This run series determines the biaxial strain in the (0001) plane at which the density of InCoNi (P3m1) reaches 9.42 g/cm³, within 0.02 g/cm³. Each run is a PBEsol calculation in VASP 6.6.1. Calculations are restricted to the settings 0, +1, +2 and +3 %.

The starting setting is 0 %. The calculated value there is 9.70 g/cm³.

The value so far is too high. Since stretching a crystal usually lowers its density, the next setting is taken from the side this points to. That setting is +1 %. It gives 9.56 g/cm³.

A straight line through the last two runs reaches the target at about +2.0 %. The nearest available setting is +2 %. The run at +2 % gives 9.43 g/cm³.

This value lies within the tolerance. The search is complete after three runs.